On the dependence of the volume per atom of Al2SbP (R3m) on pressure

At which pressure does the volume per atom of Al2SbP (R3m) reach 23.783 Å³, within 0.100 Å³? Calculations with PET-OMat-S in UPET are used to answer this. Calculations are available at 0, 2, 4, 6 and 8 GPa and at no other settings.

At 0 GPa, the starting point, the result is 25.265 Å³. It is known that pressure lowers the volume per atom. Given a value that is too high, the search turns to 2 GPa, where the result is 24.491 Å³. Fitting a straight line to the last two runs gives an estimate of about 3.8 GPa for the target. With 4 GPa as the nearest available setting, the result is 23.817 Å³. That is close enough to the target of 23.783 Å³, so no further run is needed.